My aim was to find the biaxial strain in the (0001) plane for which the minimum direct gap of Ge2As2Te5 (P-3m1) comes to 0.36 eV with an accuracy of 0.01 eV. I did this with LDA in GPAW with local orbitals. For the geometry of each crystal I used structures relaxed earlier with rev-vdW-DF2. Runs were possible only at -1, 0, +1 and +2 %, so I had to choose from these values.

At 0 %, where I began, the value came out as 0.39 eV. Since the result was too high and a single run did not show the direction, I ran a second calculation at +2 %, which gave 0.32 eV. From a linear estimate based on the last two runs, the target should be at about +0.9 %. I ran the closest available setting, +1 %, and got 0.36 eV. Because this result is within the tolerance of the target, I did not need any further runs.